Objective: find the biaxial strain in the (0001) plane at which the volume per atom of VCrO3 (R3c) reaches 9.29 Å³, within 0.01 Å³. Method: PBEsol calculations in the unnamed plane-wave code. Calculations can be carried out for -0.5, 0, +0.5 and +1 % only, and at no other setting.

The search starts at +1 %, which gives 9.43 Å³. The current value is too high. Since stretching a crystal usually gives it more volume, the next run uses 0 %. It gives 9.34 Å³. Drawing a straight line through the last two points puts the target near -0.56 %. The run at -0.5 %, the closest available setting, gives 9.29 Å³. The result meets the target of 9.29 Å³ within tolerance. The search ends after three runs.